Among 14 crystals that contain titanium, we search for one with a density of 6.59 g/cm³ within 0.20 g/cm³, calculating each candidate separately with PBE in Quantum ESPRESSO 7.5.

Below, the table lists the mean atomic mass of each candidate, which is already known.

```
candidate          mean atomic mass (u)
HfTiSi4 (F222)                    56.45
HfTiO4 (P-42_1m)                  48.39
Hf2TiCN2 (Imm2)                   74.15
TiNbSi2Ge2 (C2)                   57.03
YTiO3 (P6_3/mmc)                  36.95
LiTi2SbO6 (R3)                    32.04
Ba2SrTi3O9 (Pmm2)                 43.32
TiBiO3 (R3m)                      60.97
Sc2TiSiO7 (Cm)                    25.26
TiTaGaO6 (P4_2nm)                 43.84
TiZnO3 (Pna2_1)                   32.25
Ti4WC5 (R-3m)                     43.54
NaLiTi4O8 (F-43m)                 24.96
Ti7CN6 (R-3m)                     30.79
```

Among crystals that contain titanium, a higher mean atomic mass has mostly come with a higher density in earlier results. The search used this to decide which candidate to try.

For the first candidate, NaLiTi4O8, the result is 3.66 g/cm³.

Too low, so a crystal with a higher mean atomic mass is tried: HfTiO4, at 48.39 u, which gives 6.84 g/cm³.

A straight line through the last two results puts the target at a mean atomic mass of about 46.55 u. Of the remaining candidates, TiTaGaO6 comes nearest (43.84 u), and it gives 6.64 g/cm³.

The result matches the target of 6.59 g/cm³ within the tolerance, so this crystal is the one sought.